# Matching a target elastic constant C12 within crystals that contain oxygen

This search covered 13 crystals that contain oxygen and sought an elastic constant C12 of 94 GPa, within 5 GPa. Each candidate was calculated individually with r2SCAN+rVV10 using VASP. Values of the formation energy from earlier calculations were available for all candidates and are given below.

```json
[
  {"candidate": "SnPb3O6", "structure": "R3", "formation energy (eV/atom)": -1.42},
  {"candidate": "SnO", "structure": "P4/nmm", "formation energy (eV/atom)": -1.45},
  {"candidate": "Hf3NbO8", "structure": "Pm-3m", "formation energy (eV/atom)": -3.59},
  {"candidate": "ZrHfO4", "structure": "I-4m2", "formation energy (eV/atom)": -3.86},
  {"candidate": "WO3", "structure": "P4/nmm", "formation energy (eV/atom)": -2.27},
  {"candidate": "ZrGeO4", "structure": "I-4m2", "formation energy (eV/atom)": -2.73},
  {"candidate": "PbAs2O6", "structure": "P-31m", "formation energy (eV/atom)": -1.50},
  {"candidate": "Ge3SnO6", "structure": "R3", "formation energy (eV/atom)": -1.60},
  {"candidate": "WMoO4", "structure": "P-6m2", "formation energy (eV/atom)": -2.09},
  {"candidate": "ZrSiO4", "structure": "I-4m2", "formation energy (eV/atom)": -3.17},
  {"candidate": "W3MoO8", "structure": "P-6m2", "formation energy (eV/atom)": -2.09},
  {"candidate": "NiH2O2", "structure": "P-3m1", "formation energy (eV/atom)": -1.15},
  {"candidate": "MgPbO2", "structure": "P4mm", "formation energy (eV/atom)": -1.94}
]
```

Candidates were chosen according to earlier findings for crystals that contain oxygen, in which a higher formation energy mostly accompanied a lower elastic constant C12. First, 122 GPa was obtained for PbAs2O6. This result was too high, so a crystal with a higher formation energy was taken next: NiH2O2, with -1.15 eV/atom, gave 81 GPa. Drawing a straight line through the last two results gave an estimated formation energy of about -1.26 eV/atom. The closest remaining candidate was SnPb3O6, with -1.42 eV/atom, which gave 77 GPa. Against the expected tendency, SnPb3O6 gave a value further from the target. The formation energy was therefore not the only factor, and the search went on. To raise the result, we selected SnO, whose formation energy of -1.45 eV/atom was lower, and obtained 94 GPa. This crystal was therefore identified as the one sought, and the search ended after four runs.